My aim was to find a crystal among 12 crystals that contain arsenic with a maximum zone-centre phonon frequency without LO shift of 651.5 cm⁻¹, allowing a deviation of 20.0 cm⁻¹. Each candidate was calculated separately with r2SCAN in the unnamed plane-wave code.

Earlier calculations give the mean nearest-neighbour distance for every candidate. I list them below.

| candidate | structure | mean nearest-neighbour distance (Å) |
|---|---|---|
| YSc2InAs4 | I4/mmm | 2.809 |
| AlCuPbAs2 | Pmmm | 2.631 |
| LuScAs2O8 | I-4m2 | 1.772 |
| AlGa2AsP2 | P3m1 | 2.380 |
| AlGa2InAs4 | P3m1 | 2.478 |
| CaGaAsO | P6_3mc | 2.126 |
| FeAs | zinc blende | 2.253 |
| Ga6AsP5 | P3m1 | 2.370 |
| In5SbAs3P | R3m | 2.637 |
| Ga5AsP3N | R3m | 2.246 |
| CoAs6Te2 | P-62m | 2.638 |
| SiSnAs2 | I-42d | 2.503 |

My choice was guided by a trend in earlier results for crystals that contain arsenic: those with a larger mean nearest-neighbour distance mostly have a lower maximum zone-centre phonon frequency without LO shift.

The search started with AlCuPbAs2, whose maximum zone-centre phonon frequency without LO shift turned out to be 258.8 cm⁻¹. The value was too low. I therefore picked CaGaAsO, with a smaller mean nearest-neighbour distance of 2.126 Å, and got 640.8 cm⁻¹. I took this crystal as the answer, having made two runs.